This search covers 12 sheets that contain tin. The target is an electron affinity of 3.569 eV, within 0.100 eV, calculated with PBEsol in VASP 6.6.1 for one candidate at a time. Before these calculations, the structures were relaxed with PBE, which is not the method used here. From earlier calculations, the candidates have the following values of band gap.

```
candidate   band gap (eV)
HfSn2SeS5             0.5
PtSnSe3S              0.8
PtSnS4                1.2
PbSnS2                1.2
SnBrN                 1.3
GeSnSb4Te8            0.5
SnPbO2                2.4
V2Sn3O8               2.2
GeSnSe4               0.2
Sn2Se3S               0.8
Sn4TeSeS2             0.6
Sn2Pb2S3O             1.7
```

Previous calculations on sheets that contain tin show a tendency for the electron affinity to be smaller when the band gap is larger, and this informs the selection.

For the first candidate, Sn2Se3S, the electron affinity is found to be 5.327 eV. Since the result is too high, V2Sn3O8 is chosen next for its larger band gap of 2.2 eV. The result is 3.531 eV. The crystal therefore meets the requirement, and the search stops after two runs.